Target: a defect formation energy of 1.71 eV within 0.04 eV, among 11 iron vacancies in crystals that contain iron. Each candidate was calculated individually with SevenNet-l3i5 using SevenNet 0.13.0.

The maximum shift of a host atom of each candidate, taken from earlier calculations, is listed below.

```
candidate,crystal structure,defect,max. shift of a host atom (Å)
Fe2Ni3Pt3,P-4m2,"Fe vacancy (next to 8 Ni and 4 Pt), −2% biaxial strain in the (001) plane, cell of 31 atoms",0.202
TaFeSb,half-Heusler,"Fe vacancy, cell of 23 atoms",0.073
HfFe2,cubic Laves,"Fe vacancy, cell of 23 atoms",0.031
FePd,R-3m,"Fe vacancy, cell of 31 atoms",0.143
AlFe3,Cu3Au type,"Fe vacancy, cell of 31 atoms",0.071
FeNi,P4/mmm,"Fe vacancy, −4.5% biaxial strain in the (001) plane, cell of 31 atoms",0.212
NbFeSb,half-Heusler,"Fe vacancy, cell of 23 atoms",0.085
Fe7Co,Im-3m,"Fe vacancy (next to 8 Fe), cell of 31 atoms",0.067
FeCoSi4,R-3m,"Fe vacancy, cell of 23 atoms",0.055
SrFe2As2,I4/mmm,"Fe vacancy, cell of 24 atoms",0.122
NaFe4Sb12,Im-3,"Fe vacancy, cell of 33 atoms",0.180
```

For iron vacancies in crystals that contain iron, earlier results indicate that the defect formation energy tends to be lower when the maximum shift of a host atom is larger. This was used to select the next candidate.

The search starts with the Fe vacancy in HfFe2, which gives 2.09 eV.

Since the value exceeds the target, the Fe vacancy in AlFe3 was taken next because of its larger maximum shift of a host atom of 0.071 Å. The result is 1.71 eV.

With this result within the tolerance, the search is complete. It required two runs.